Using SIESTA 5.4.2 with PBE, runs for NiPtGe (Pm) at different values of biaxial strain in the (010) plane are made until the mean nearest-neighbour distance comes within 0.001 Å of 2.409 Å. Only -1.6, -0.8, 0, +0.8 and +1.6 % are available as settings for the runs.

At 0 %, the first calculation returns 2.413 Å. Result too high at this point. It is known that stretching a crystal usually moves its atoms apart. Following that, -1.6 % was tried and gave 2.403 Å. Fitting a straight line to the last pair of runs points to about -0.64 %. At -0.8 %, the nearest setting on offer, the result is 2.407 Å. Between the neighbouring settings -0.8 % and 0 % the result passes 2.409 Å, but neither run lands within tolerance. Best available is -0.8 % (2.407 Å). Interpolating linearly gives about -0.53 %.